# Among crystals of space group F-43m, a crystal with a given mean nearest-neighbour distance

Among 12 crystals of space group F-43m, the aim is to find one with a mean nearest-neighbour distance of 2.51 Å, within 0.04 Å, by calculating the mean nearest-neighbour distance with PBE in the unnamed code for one candidate after another. The table below lists the mean atomic mass, already known, for each candidate.

```
candidate   mean atomic mass (u)
BaLiTiH6                    22.0
FeCoPt2                    126.2
MoTeS                       85.2
SrCaNbFeO6                  37.2
GeSn14C                    109.2
LiTiPbH6                    29.8
SrLiTiH6                    16.5
TiSiO4                      23.3
Ag8SO3                      78.6
HgSO4                       49.4
CaLiTiH6                    11.2
BaCaNbFeO6                  42.2
```

Since earlier results for crystals of space group F-43m show a higher mean atomic mass mostly going with a larger mean nearest-neighbour distance, the candidates are chosen accordingly. Calculated first, SrLiTiH6 gives 1.97 Å. With the result below the target, Ag8SO3 is chosen for its higher mean atomic mass of 78.6 u. It gives 2.12 Å. The value falls short, so the choice falls on a higher mean atomic mass: FeCoPt2 (126.2 u) yields 2.64 Å. A straight line through the last two results puts the target at a mean atomic mass of about 114.3 u. Of those left, GeSn14C comes nearest (109.2 u), and it gives 2.64 Å. With the result above the target, MoTeS is chosen for its lower mean atomic mass of 85.2 u. It gives 2.53 Å. Since this is within the tolerance of the target value, this crystal is the one that was looked for, found after five runs.